We look for a Debye temperature of 181 K, within 10 K, among 13 crystals that contain nitrogen, calculating one candidate at a time with SevenNet-l3i5 in SevenNet.

We start from the volume per atom values of the candidates, which come from earlier calculations:

| candidate | volume per atom (Å³) |
|---|---|
| Ta3V3C2N (P3) | 12.38 |
| AlN (wurtzite) | 10.63 |
| CdGeN2 (R3m) | 13.98 |
| W3PN2 (P-62c) | 11.65 |
| AlGa2P2N (Imm2) | 16.87 |
| ZnAl6SnN8 (Pm) | 11.42 |
| TaNbN2 (Pmma) | 10.87 |
| TaNbN2 (Ama2) | 11.03 |
| Zr2Hf3N5 (Immm) | 11.89 |
| Ti4CrN5 (I4/m) | 9.48 |
| TaW2N3 (P-6m2) | 10.37 |
| Ta2Nb2CN3 (P-6m2) | 11.15 |
| InCd2N (R-3m) | 19.66 |

Among crystals that contain nitrogen, a larger volume per atom mostly goes with a lower Debye temperature, according to earlier results. This helps us choose.

The first candidate is Ta3V3C2N, with a Debye temperature of 399 K. To come down, we choose AlGa2P2N, whose volume per atom is larger, at 16.87 Å³. Its result is 407 K. The result for AlGa2P2N moved away from the target, against the rule of thumb, so volume per atom is not all that counts. We continue the search. Since the value is too high, the next candidate has a larger volume per atom: InCd2N with 19.66 Å³, giving 175 K. That is close enough to the target of 181 K, so this crystal is the answer.